There are 10 crystals that contain gallium to choose from, and the one wanted has a minimum direct gap of 0.350 eV, to within 0.080 eV. Its minimum direct gap is found by calculations with MS2 in GPAW, done for one candidate after another. The crystal structures used here had been relaxed beforehand with a different method, r2SCAN.

For every candidate, the mean atomic mass is already available, as shown below.

| candidate | structure | mean atomic mass (u) |
|---|---|---|
| GaB2N3 | P3m1 | 22.2 |
| GaB2As3 | P3m1 | 52.7 |
| AlGaInP3 | P3m1 | 50.7 |
| Al3GaIn2N6 | P3m1 | 38.7 |
| LuAlGa2S6 | R3 | 53.4 |
| AlGaAg2S4 | I-4 | 55.1 |
| Al3Ga3As2P4 | Pmm2 | 47.0 |
| YScGa4N6 | Cm | 41.4 |
| GaSb | wurtzite | 95.7 |
| AlGa4InAs6 | P3m1 | 72.5 |

For crystals that contain gallium, previous calculations suggest that a higher mean atomic mass usually goes together with a smaller value of the minimum direct gap. The search made use of this trend.

The first candidate is Al3GaIn2N6, and its minimum direct gap comes out as 0.834 eV. This is too high, so the next candidate has a higher mean atomic mass: AlGaInP3, with 50.7 u. It gives 1.593 eV. With AlGaInP3, the value moved away from the target instead of closer, which shows that the mean atomic mass does not decide everything. The search therefore continues. Since the result is above the target, a crystal with a higher mean atomic mass is chosen next. This is AlGa4InAs6, whose mean atomic mass is 72.5 u, and it gives 0.474 eV. Since the result is above the target, a crystal with a higher mean atomic mass is chosen next. This is GaSb, whose mean atomic mass is 95.7 u, and it gives 0.302 eV. Since this lies within the tolerance, this crystal is the one being searched for.